### Finding the biaxial strain in the (110) plane at which SrRu2PbO6 (I-42m) has the wanted in-plane stress

For SrRu2PbO6 (I-42m), the task is to tune the biaxial strain in the (110) plane until the in-plane stress is 1.646 GPa, within 0.200 GPa. Each setting is calculated with MACE-MPA-0 in MACE. We can run the calculation at -1, -0.5, +0.5 and +1 %, but not at settings between these values.

A first run at +0.5 % yields 1.087 GPa. Our current value was too low. Physics helps here: more stretching needs more tensile stress. That fixes the side of the next setting, +1 %, and the run there gave 2.142 GPa. Settings +0.5 % and +1 % sit next to each other and their results enclose the target of 1.646 GPa. Neither is close enough to count. The nearer one is +1 %, which gave 2.142 GPa. Drawing a straight line between the two results, the target would be met at roughly +0.76 %.